Target: an elastic constant C11 of 74.81 GPa, within 10.00 GPa, for one of 10 crystals with the fluorite structure. Calculations are done one at a time with SevenNet-0 in SevenNet 0.13.0. Earlier calculations give the mean nearest-neighbour distance of each candidate:

```
candidate  mean nearest-neighbour distance (Å)
NiGe2                                     2.49
HfO2                                      2.20
CoRh2                                     2.44
IrSi2                                     2.48
SrCl2                                     3.05
SnO2                                      2.23
GeSn2                                     3.02
MgF2                                      2.17
AuSb2                                     2.98
CoSi2                                     2.32
```

Among crystals with the fluorite structure, a larger mean nearest-neighbour distance mostly goes with a lower elastic constant C11, according to earlier results. The choice follows this. For SnO2, taken first, the elastic constant C11 is 435.63 GPa. Since the value is too high, a crystal with a larger mean nearest-neighbour distance is chosen next. This is SrCl2, with 3.05 Å, and it gives 70.80 GPa. Match found. The search ends with this crystal.